**A screen of crystals of space group R3 for a chosen minimum direct gap**

We search 9 crystals of space group R3 for a minimum direct gap of 2.2 eV, within 0.1 eV, and calculate the minimum direct gap for one candidate at a time with r2SCAN in GPAW.

Earlier calculations supply the formation energy for all candidates, and I list them here.

```
candidate,formation energy (eV/atom)
Al5BN6,-1.4189
CsHgAs3O6,-1.1952
ScAl2InO6,-3.0029
CsKGeH6O6,-1.4019
CsKSnH6O6,-1.4199
Mg3SeS2,-1.6038
CsKPbH6O6,-1.2450
Ag3SBr,-0.2827
K6NbPSe8,-1.1744
```

Among crystals of space group R3, a higher formation energy mostly goes with a smaller minimum direct gap, according to earlier results. This guides which candidate I pick next. The first candidate is CsKGeH6O6, and its minimum direct gap is 4.7 eV. To bring the result down, we look for a crystal with a higher formation energy. Ag3SBr, at -0.2827 eV/atom, gives 1.3 eV. To raise the result, we look for a crystal with a lower formation energy. K6NbPSe8, at -1.1744 eV/atom, gives 2.2 eV. The search stops here, after three runs, because this crystal meets the target closely enough.